For ZnGeP2 (chalcopyrite), the uniaxial strain along z giving an energy above the undeformed crystal of 1.8 meV/atom (within 0.3 meV/atom) is determined by a series of LDA runs in the unnamed plane-wave code. No settings other than +0.75, +1.5, +2.25 and +3 % were considered in the runs.

Starting at +3 %, a value of 7.3 meV/atom is obtained.

So far the value is too high. +1.5 % is tried next, since the energy rises as the crystal is deformed further. It gives 1.9 meV/atom. The target of 1.8 meV/atom is met within the tolerance, and the search is stopped.